Screening of crystals that contain cadmium for a target minimum direct gap

Among 9 crystals that contain cadmium, the aim was to find one with a minimum direct gap of 0.76 eV, within 0.02 eV. Each candidate was calculated separately with LDA in GPAW. For the geometry, structures that had previously been relaxed with r2SCAN were used. Before the search began, the mean atomic mass of each candidate was known. It is given below.

```
candidate,mean atomic mass (u)
BaCdAsF (P4/nmm),85.9
MgCdTe2 (P-4m2),98.0
CdSe (zinc blende),95.7
Mg2Zn5CdO8 (Cm),38.5
ZnCd4HgTe6 (Pm),123.4
In2CdSe4 (P-42m),94.0
MgCdHgTe3 (P3m1),120.0
ZnCd3Te4 (Pm),114.1
ZnCdTe2 (P3m1),108.2
```

Among crystals that contain cadmium, a higher mean atomic mass had mostly come with a smaller minimum direct gap in earlier results, so this trend was followed when picking candidates.

I started with ZnCd4HgTe6, which gave 0.20 eV. Since the result was below the target, I moved to a lower mean atomic mass and took BaCdAsF (85.9 u). This gave 0.83 eV. The last two results, joined by a straight line, pointed to a mean atomic mass of about 90.1 u. The next candidate was therefore In2CdSe4, with 94.0 u, and it gave 0.75 eV. This crystal was therefore the one sought, found after three runs.